The aim is to find the biaxial strain in the plane normal to [001] at which ZnO (wurtzite) has a shortest interatomic distance of 1.957 Å, within 0.003 Å. The shortest interatomic distance is calculated with r2SCAN in the unnamed code. Calculations are available only at -4.61, -4.29, -3.85, -2.17, 0, +0.51, +0.6, +2.06, +2.49, +3.58 and +4.5 %.

We start at 0 %, which gives 1.970 Å. It is known that stretching a crystal usually moves its atoms apart. With the value so far too high, the search moves to -4.61 %, which yields 1.941 Å. From a linear estimate through the last two points, the target lies at about -2.067 %. The run at the nearest available setting, -2.17 %, gives 1.957 Å. This run is within the tolerance, and the search concludes after three runs.